The question here is at which strain along [100] under uniaxial stress the minimum direct gap of Ga4AsP3 (Amm2) reaches 1.07 eV, within 0.01 eV. Calculations with LDA in VASP 6.6.1 are used to answer it. Only the settings 0, +0.75, +1.5 and +2.25 % can be used for the calculations.

At 0 %, the first calculation gives 1.27 eV.
The starting setting sat at the edge of what is available, and the value it produced is too high. That leaves only settings on one side. Running +1.5 % next gives 1.17 eV.
That step was in the right direction but too short. We go further, to +2.25 %, which gives 1.07 eV.
The value falls within the tolerance of the target, which completes the search in three runs.